For W2Si3Ge (Pm), the strain along [001] under uniaxial stress is to be found at which the transverse strain equals −0.40 % within 0.08 %. To this end, a series of calculations is performed in SevenNet 0.13.0 with SevenNet-l3i5. Runs were possible at -3, -1.5, +1.5 and +3 % only, and the discussion below is confined to these settings.

A first run is made at +3 %, yielding −0.83 %.

At +1.5 %, the calculation gives −0.42 %. This setting was selected because the preceding value was too low and because a crystal that is stretched in one direction usually shrinks across it. This lies within the tolerance, and the search therefore ends after two runs.